# Picking a crystal from crystals that contain fluorine by its formation energy

The task is to pick out, among 13 crystals that contain fluorine, one with a formation energy of −2.5035 eV/atom, within 0.1000 eV/atom. Each candidate is calculated in turn with SevenNet-l3i5 in SevenNet. The table below lists the mean atomic mass of each candidate, which is already known.

| candidate | mean atomic mass (u) |
|---|---|
| AgAuF4 (I4/mcm) | 63.5 |
| TlSnF3 (cubic perovskite) | 76.0 |
| Cd2SnF6 (I4/mmm) | 50.8 |
| SrHF (half-Heusler) | 35.9 |
| CaCdF4 (C2/m) | 38.1 |
| NaLi4F5 (I4/mmm) | 14.6 |
| MgF2 (rutile) | 20.8 |
| AgGeF6 (P-1) | 36.8 |
| Ca2Mg2OF6 (Pmmn) | 23.5 |
| Zn2PF (P-6m2) | 45.2 |
| BaSrNF (R3m) | 64.5 |
| PbHF (half-Heusler) | 75.7 |
| BaAlAsO3F2 (P-62c) | 40.7 |

For crystals that contain fluorine, previous calculations show that those with a higher mean atomic mass usually also have a higher formation energy, and the search makes use of this trend. To start with, PbHF is calculated and gives −0.8629 eV/atom. Being too high, the result points towards a lower mean atomic mass, so BaAlAsO3F2 is tried next. Its mean atomic mass is 40.7 u, and it yields −2.4896 eV/atom. That falls inside the tolerance, so this is the crystal the search set out to find.